Target: a mean nearest-neighbour distance of 2.09 Å, tolerance 0.03 Å, among 13 crystals of two elements. The calculations use LDA in SIESTA and treat one candidate at a time. For every candidate, the mean atomic mass is known in advance:

```
candidate    structure  mean atomic mass (u)
Ni3Sn         P6_3/mmc                  73.7
WP             WC type                 107.4
LiBi              R-3m                 108.0
Nb3In           P4/mmm                  98.4
V3Se4             C2/m                  67.0
Si3Sn             P3m1                  50.7
TiC            WC type                  29.9
ScN        zinc blende                  29.5
TaGe              Cmmm                 126.8
MnW               Cmmm                 119.4
NiGe2             Cmce                  68.0
WSe3            P4/nmm                 105.2
In3Ag7            P3m1                 110.0
```

Among crystals of two elements, earlier results show that a higher mean atomic mass mostly goes with a larger mean nearest-neighbour distance. This guides the choice.

For TiC, the first candidate, the calculation gives 2.18 Å. Since the value is too high, we choose ScN, whose mean atomic mass is lower at 29.5 u. Its result is 2.08 Å. The value falls within the tolerance, which makes this the crystal the search looks for.